Among 11 crystals of four elements, the one with a maximum instantaneous d-shell moment of 4.72 μB, within 0.10 μB, was sought by calculating one candidate after another with PBEsol+DMFT in w2dynamics. The geometries were taken from an earlier relaxation with r2SCAN. The calculations assume a paramagnet at 600 K. Earlier calculations give the maximum lasting d-shell moment of every candidate, and these values are collected in the following table.

| candidate | structure | max. lasting moment of a d shell (μB) |
|---|---|---|
| NbW2CN2 | Cm | 0.015 |
| TiTa2AlC2 | P6_3/mmc | 0.000 |
| Ba3CaRu2Se9 | P-3m1 | 0.228 |
| Ti2WMoSi4 | Pmm2 | 0.116 |
| Nb4AlSiN2 | P-6m2 | 0.094 |
| ZrVW2N2 | Amm2 | 0.195 |
| CaFeBrO2 | C2/m | 4.712 |
| Sr2ZrPdO6 | Fm-3m | 0.000 |
| SrYFe2O5 | P4/mmm | 4.113 |
| ZrTiV2O8 | P1 | 0.987 |
| In2Co6CN | Fm-3m | 0.500 |

Earlier results for crystals of four elements show that those with a larger maximum lasting d-shell moment mostly have a larger maximum instantaneous d-shell moment, and this guided the choice of candidates. The first calculation, for Nb4AlSiN2, gives a maximum instantaneous d-shell moment of 1.69 μB. Being too low, the result leads to CaFeBrO2, a candidate with a larger maximum lasting d-shell moment of 4.712 μB. Its calculation gives 4.74 μB. The value is close enough to 4.72 μB to identify this crystal as the one sought, after two runs.